Which of the crystals that contain phosphorus has the wanted effective hole mass

We look for a crystal among 10 crystals that contain phosphorus whose effective hole mass is 0.350 mₑ, to within 0.010 mₑ. Candidates are calculated one by one with PBEsol+D3(BJ) in GPAW 26.7.0. The table below lists the minimum direct gap of each candidate, taken from earlier calculations.

| candidate | minimum direct gap (eV) |
|---|---|
| Al2GaAsP2 (P3m1) | 1.68 |
| LiZnP (half-Heusler) | 1.84 |
| AlP (zinc blende) | 3.32 |
| Al3SbAsP (P3m1) | 0.77 |
| Al2InAs2P (I-4m2) | 1.26 |
| B4PN3 (P-6m2) | 0.41 |
| AlGa2As2P (I-4m2) | 1.40 |
| GaBSbP (P3m1) | 0.90 |
| MgSiP2 (I-42d) | 1.03 |
| AlTlAsP (R3m) | 0.33 |

Among crystals that contain phosphorus, a larger minimum direct gap has mostly gone with a larger effective hole mass in earlier results. We use this to pick the next candidate. For the first candidate, Al3SbAsP, the effective hole mass comes out as 0.254 mₑ. Too low. Moving to a larger minimum direct gap, the search takes Al2GaAsP2, at 1.68 eV, which returns 0.275 mₑ. The value lies below the target. The next candidate, LiZnP, has a larger minimum direct gap of 1.84 eV and yields 0.224 mₑ. The rule of thumb fails for LiZnP, whose result lies further from the target. So the minimum direct gap is not the only thing that counts. We continue the search. Since the value falls short of the target, AlP was taken next because of its larger minimum direct gap of 3.32 eV. The result is 0.350 mₑ. The search therefore ends with this crystal.